A target maximum gap near the Fermi level among point defects in crystals that contain magnesium

This section looks for a crystal among 11 point defects in crystals that contain magnesium whose maximum gap near the Fermi level is 0.47 eV, within 0.09 eV. Candidates are calculated one after another with LDA in GPAW.

For each candidate, the distance to the site's neighbours is already known from earlier calculations:

| candidate | crystal structure | defect | mean distance to neighbours (Å) |
|---|---|---|---|
| Mg2SiSnN4 | I-4 | Ge-doped, cell of 32 atoms | 1.86 |
| MgSe | zinc blende | 12.5% Al | 2.48 |
| NaLaMg4Bi4 | P2/m | 25% Te | 3.08 |
| Mg3SeS2 | P-3m1 | Te-doped, cell of 24 atoms | 2.76 |
| MgZn2O3 | Cmc2_1 | La-doped, cell of 36 atoms | 2.25 |
| Mg3HgSe2S2 | P3m1 | 25% As | 2.59 |
| MgHgS2 | R3m | Li-doped, cell of 28 atoms | 2.38 |
| MgGeN2 | Pna2_1 | O-doped, cell of 32 atoms | 2.00 |
| MgZnGe2O6 | R3 | Al-doped, cell of 40 atoms | 1.90 |
| MgZn2S3 | P3m1 | Sn-doped, +1% biaxial strain in the (0001) plane, cell of 24 atoms | 2.70 |
| MgGeP2 | I-42d | 25% Ag | 2.43 |

For point defects in crystals that contain magnesium, earlier results suggest that the maximum gap near the Fermi level is mostly smaller where the distance to the site's neighbours is larger. Candidates are chosen with this in mind. The first candidate is Te-doped Mg3SeS2, and its maximum gap near the Fermi level comes out as 1.31 eV. With the result too high, NaLaMg4Bi4 with 25% Te follows, having a larger distance to the site's neighbours of 3.08 Å. It gives 0.46 eV. That makes it the crystal sought, and the search stops after two runs.